# Search over biaxial strain in the (001) plane for a chosen minimum direct gap in GeSiC2 (P-4m2)

This section records a search for the biaxial strain in the (001) plane that brings the minimum direct gap of GeSiC2 (P-4m2) to 1.915 eV, with a tolerance of 0.005 eV. All runs use PBE in VASP 6.6.1. Calculations are available only at the following settings: -2.25, -1.5, -0.75 and 0 %.

At 0 %, the first run yields 1.861 eV. The search proceeds to -1.5 % and obtains 1.918 eV. This follows from the first run, made at the edge of the range, having returned too low a value, which left only one side to explore. This value is acceptable, being within the tolerance, and the search concludes with two runs in all.